Search over the thickness of a film with (110) faces for BaSe (rock salt), target band gap 1.69 eV, tolerance 0.03 eV. Method PBE, program GPAW 26.7.0. Settings that can be run are limited to 4.7, 9.4, 14.1 and 18.9 Å.

The first calculation, at 9.4 Å, yields 1.96 eV. Result too high, direction unknown from one point. Run at 4.7 Å gives 2.45 eV. Wrong direction. Run at 18.9 Å, on the other side, gives 1.63 eV. Between 9.4 Å and 18.9 Å: next setting 14.1 Å, result 1.71 eV. The target was 1.69 eV, and this result is within tolerance. Done.